The goal is a minimum direct gap of 1.678 eV, with a tolerance of 0.030 eV, among 12 crystals that contain tin. We work through them one by one with LDA calculations in SIESTA 5.4.2. Before these calculations, the crystal structures had already been relaxed with PBE+D3(BJ). The table gives the mean atomic mass for each candidate, which we have already.

| candidate | mean atomic mass (u) |
|---|---|
| Pt2Sn2SeS7 (P3m1) | 77.58 |
| CdSn3O4 (P4mm) | 66.57 |
| Zr2TiSnN4Cl4 (Fmm2) | 45.57 |
| Sn2SeS3 (P3m1) | 68.76 |
| PtSn2SeS5 (P3m1) | 74.64 |
| SnO (Cmc2_1) | 67.35 |
| MgSnO2 (Imma) | 43.75 |
| CdSnO2 (Imma) | 65.78 |
| Sn4Se3S5 (P3m1) | 72.67 |
| Sn2Se3S (P-3m1) | 84.40 |
| ZrSnSe3S (Cm) | 79.82 |
| MgZnSn2O4 (P4mm) | 48.89 |

The choice is guided by earlier results for crystals that contain tin, in which a higher mean atomic mass mostly came with a smaller minimum direct gap.

The first candidate is Pt2Sn2SeS7, which gives 1.151 eV.

Since that's too low, we look for a lower mean atomic mass. For CdSnO2 the mean atomic mass is 65.78 u, and the result is 1.023 eV.

Against what the rule of thumb suggests, CdSnO2 takes us further from the target, which shows the mean atomic mass isn't the whole story. We're under the target, so the next candidate should have a lower mean atomic mass. MgSnO2 has 43.75 u, and it comes out at 1.698 eV.

That is within the tolerance, so this crystal is the one we were looking for, found after three runs.